Among 8 crystals that contain lead, I looked for a formation energy of 0.261 eV/atom to within 0.060 eV/atom, calculating one candidate at a time with PBEsol in VASP.

Each candidate's mean atomic mass was available before the search:

| candidate | structure | mean atomic mass (u) |
|---|---|---|
| ScTaPb2 | Amm2 | 160 |
| FeSnPb2O6 | P4/mmm | 68 |
| SiGeSnPb | Pmm2 | 107 |
| Ge3Sn5Pb4 | P3m1 | 137 |
| GeSnPb3 | R3m | 163 |
| MoPbSeO3 | Amm2 | 72 |
| FeGePb | Ima2 | 112 |
| MgPb3O4 | P4/mmm | 89 |

In earlier results for crystals that contain lead, a higher mean atomic mass is mostly paired with a higher formation energy. I used that pattern to decide which candidate to try.

First up is FeGePb, with a formation energy of 0.195 eV/atom.

Falling short of the target, I turned to a crystal with a higher mean atomic mass, Ge3Sn5Pb4 at 137 u. It gives 0.200 eV/atom.

Since the value is too low, I chose ScTaPb2, with a mean atomic mass of 160 u, which is higher. The result is 0.156 eV/atom.

That step with ScTaPb2 took me further from the target, which shows that the mean atomic mass is not everything. The search goes on. Falling short of the target, I turned to a crystal with a higher mean atomic mass, GeSnPb3 at 163 u. It gives 0.261 eV/atom.

So this is the crystal the search was meant to find.